Goal: find, among 9 crystals that contain nickel, one with a longitudinal speed of sound of 5.19 km/s (±0.04 km/s). Each candidate is calculated in turn with EAM in LAMMPS 22 Jul 2025. Each candidate's mean nearest-neighbour distance, from earlier calculations:

<table>
<tr><th>candidate</th><th>mean nearest-neighbour distance (Å)</th></tr>
<tr><td>CoNi2Pt (P2/m)</td><td>2.54</td></tr>
<tr><td>Fe3Ni5 (Pm)</td><td>2.50</td></tr>
<tr><td>Fe4Co3Ni (I4/mmm)</td><td>2.45</td></tr>
<tr><td>CoNiPd2 (Cmmm)</td><td>2.64</td></tr>
<tr><td>Co2Ni2Cu3Pd (Pmm2)</td><td>2.52</td></tr>
<tr><td>Co2Ni3Cu2 (Cm)</td><td>2.49</td></tr>
<tr><td>FeNi4Pd2Pt (P4mm)</td><td>2.51</td></tr>
<tr><td>CoNiPdPt (Pm)</td><td>2.60</td></tr>
<tr><td>Fe4Co3Ni (Im-3m)</td><td>2.46</td></tr>
</table>

The choice uses a trend from earlier results for crystals that contain nickel: where the mean nearest-neighbour distance is larger, the longitudinal speed of sound is mostly lower.

First up: Co2Ni3Cu2, giving 5.34 km/s.

Since the value is too high, the next candidate is FeNi4Pd2Pt, whose mean nearest-neighbour distance is larger (2.51 Å). Result: 4.61 km/s.

Joining the last two results by a straight line, the target falls at a mean nearest-neighbour distance of about 2.49 Å. Next is Fe3Ni5, at 2.50 Å: 5.18 km/s.

So this one matches 5.19 km/s, and the search ends here.